Which strain along [0001] under uniaxial stress gives MoN (P6_3mc) a density of 9.170 g/cm³, within 0.010 g/cm³? We find out by calculation with PBEsol in VASP. Only the settings 0, +1.2, +2.4 and +3.6 % are open to us.

The search starts at 0 %, which gives 9.280 g/cm³. So far the value is too high. We know that stretching a crystal usually lowers its density. The search therefore moves to +2.4 %. The result is 9.189 g/cm³. The last step went the right way but not far enough. So the next run is at +3.6 %, further on. It gives 9.137 g/cm³. Consider the neighbours +2.4 % and +3.6 %. One result lies below 9.170 g/cm³, the other above. Both lie outside the tolerance. The closer of the two is +2.4 %, at 9.189 g/cm³. Drawing a straight line between them gives about +2.8 % for the target.